For Si3GeSnC3 (P3m1) we set out to find the pressure at which its mean nearest-neighbour distance reaches 1.9917 Å, within 0.0010 Å, by calculation with r2SCAN+rVV10 in VASP. Only the settings 0, 1.5, 3, 4.5 and 6 GPa were available for runs, and no values between them have been computed.

We began at 3 GPa and obtained 1.9853 Å. Since pressure usually brings the atoms closer together, and the value found so far was too low, the search shifted to 0 GPa, where the result was 1.9973 Å. Following a straight line through the previous two results, we expected to meet the target at about 1.4 GPa. The closest available setting, 1.5 GPa, gave 1.9910 Å. Since this is within the tolerance, the search was complete.